# Screening crystals that contain magnesium for a chosen effective electron mass

Aim of this series: pick out, from 11 crystals that contain magnesium, a crystal with an effective electron mass of 0.256 mₑ within 0.010 mₑ, calculating one candidate at a time with SCAN in VASP.

Values of band gap from earlier calculations, one per candidate:

| candidate | structure | band gap (eV) |
|---|---|---|
| Mg3SeS2 | P-6m2 | 2.58 |
| Mg6Sb3As | R-3m | 0.47 |
| Mg2BeCd2HgS6 | Pm | 2.03 |
| Mg4Te3Se | P3m1 | 2.58 |
| MgSe | rock salt | 2.43 |
| MgBeC4 | Cmmm | 2.41 |
| MgS | wurtzite | 4.18 |
| YbMg2BiSb | P3m1 | 0.79 |
| CaMgC4 | Cmmm | 2.28 |
| MgCd3O4 | Amm2 | 0.66 |
| LaLuMgO4 | I4mm | 3.36 |

Earlier results for crystals that contain magnesium showed that those with a larger band gap mostly had a larger effective electron mass. This guided the choice of candidates.

The search began with Mg3SeS2. Result: 0.532 mₑ. To bring the value down toward the target, a smaller band gap was tried: Mg6Sb3As, at 0.47 eV, which gave 0.256 mₑ. The value fell within the tolerance, so the search ended with this crystal.